One of 11 crystals of space group Imm2 is wanted whose band gap is 0.82 eV within 0.08 eV. The band gap comes from SCAN runs in GPAW, one crystal per run. Before the property calculations, each structure was relaxed with PBEsol.

The table gives the known mean atomic mass of every candidate.

\begin{tabular}{lr}
\hline
candidate & mean atomic mass (u) \\
\hline
Al2GaP3 & 36.1 \\
Ga2InAs3 & 79.8 \\
Zn4CdSe4S & 72.2 \\
Al4GaP5 & 33.3 \\
Al2InSbAs2 & 73.4 \\
Ga2InSb3 & 103.3 \\
Al2GaSbAs2 & 65.9 \\
Al2BSbAs2 & 56.1 \\
Ga2InP3 & 57.9 \\
Ga2SbAsP2 & 66.3 \\
HfTiNbN3 & 60.2 \\
\hline
\end{tabular}

Guide for the choice: in earlier results for crystals of space group Imm2, the band gap was mostly smaller where the mean atomic mass was higher.

We start with Ga2InSb3 and obtain 0.00 eV. Below the target. Next is Ga2InAs3, whose mean atomic mass is lower at 79.8 u, with a result of 0.37 eV. A straight line through the last two results puts the target at a mean atomic mass of about 51.2 u. Nearest among the rest is Al2BSbAs2 (56.1 u), which gives 1.06 eV. Linear estimate: mean atomic mass ≈ 64.3 u. Closest remaining candidate: Al2GaSbAs2, at 65.9 u. Result: 1.28 eV. The result for Al2GaSbAs2 moved away from the target, against the rule of thumb, so the mean atomic mass is not all that matters. Since that is too high, Al2InSbAs2, with a higher mean atomic mass of 73.4 u, is next. Result: 0.83 eV. This crystal is the one sought, and the search ends here.